I ask at which biaxial strain in the (0001) plane the volume per atom of VN (wurtzite) reaches 10.79 Å³, within 0.01 Å³, and answer this with PBE calculations in Quantum ESPRESSO. Only the settings 0, +0.5, +1 and +1.5 % could be computed, so the answer has to be chosen from among them.

At 0 %, the first calculation yields 10.71 Å³. At this point my result was too low. It is known that stretching a crystal usually gives it more volume, so the next setting I chose was +0.5 %, and it yielded 10.77 Å³. Since the previous step went the right way but not far enough, the next run is at +1 %. The result is 10.83 Å³. I could not find a setting that reaches 10.79 Å³ within the tolerance. The neighbouring settings +0.5 % and +1 % bracket the target, yet both miss it. I report +0.5 % as the closest, at 10.77 Å³, and a straight line between the two results crosses the target at roughly +0.67 %.

The table below lists all runs described above, in the order in which I performed them.

| strain (%) | volume per atom (Å³) |
|---|---|
| 0 | 10.71 |
| 0.5 | 10.77 |
| 1 | 10.83 |